**NaCNO (R3m): finding the right biaxial strain in the (0001) plane for a target mean nearest-neighbour distance**

At which biaxial strain in the (0001) plane does the mean nearest-neighbour distance of NaCNO (R3m) come to 1.5125 Å, give or take 0.0006 Å? We answer this with PBEsol runs in Quantum ESPRESSO. The available settings are limited to -1.2, 0, +1.2 and +2.4 %, and the answer must be sought among these.

At 0 % the first run comes out at 1.5108 Å. With the value too low and knowing that stretching a crystal usually moves its atoms apart, we step over to +1.2 %. That run gives 1.5138 Å. Neither 0 % nor +1.2 % gets within the tolerance of the target, although 1.5125 Å lies between their results and the two settings are neighbours. The nearer one is +1.2 %, with 1.5138 Å. A straight line through both results crosses 1.5125 Å at about +0.7 %.